# The pressure at which Mg2Pb (antifluorite) reaches a desired minimum direct gap

This search asks which pressure gives Mg2Pb (antifluorite) a minimum direct gap of 0.969 eV, to within 0.030 eV. Each step is an r2SCAN calculation in GPAW. Only the settings 0, 2, 4 and 6 GPa are available for calculation.

We start at 6 GPa and obtain 1.383 eV.

The search starts at an extreme setting, and the value there is too high. That leaves only one direction to go. Setting 4 GPa comes next and yields 1.198 eV.

A linear estimate places the target around 1.5 GPa. We take the nearest setting, 2 GPa, and obtain 0.989 eV.

That is within the tolerance, so the search stops here.